Identification of a crystal with a specified density among crystals of two elements

A crystal with a density of 11.416 g/cm³, within a tolerance of 0.300 g/cm³, is sought among 12 crystals of two elements. Calculations are performed one crystal at a time, with PBE in GPAW 26.7.0.

The mean atomic mass of each candidate is already known and is listed below.

```
candidate  structure  mean atomic mass (u)
TiTa2          P-3m1                136.59
Ag3W          I4/mmm                126.86
Cu3Si          Fm-3m                 54.68
CrGa4          Im-3m                 66.18
NbRe            Cmmm                139.56
CuRh3          P-6m2                 93.07
TiSi           I-4m2                 37.98
Ni3N          P6_322                 47.52
NbCu          P4/mmm                 78.23
NiBi       NiAs type                133.84
TiMn2       P6_3/mmc                 52.58
CuW           P4/mmm                123.69
```

Among crystals of two elements, a higher mean atomic mass has mostly been found together with a higher density in earlier results, and the search is guided accordingly.

The search begins with TiSi, giving 3.936 g/cm³.

Being below the target, the result points to a higher mean atomic mass. For Ag3W (mean atomic mass 126.86 u), the calculation gave 12.394 g/cm³.

A linear estimate from the last two points places the target near a mean atomic mass of 116.58 u. The closest remaining candidate is CuW, at 123.69 u, which yielded 14.566 g/cm³.

The value obtained for CuW runs counter to the rule of thumb, indicating that the mean atomic mass is not all that matters. The search is therefore continued. Since the value was above the target, CuRh3 was tried next, with a lower mean atomic mass of 93.07 u. The result was 11.185 g/cm³.

The value falls within the tolerance, so the search was stopped at this crystal.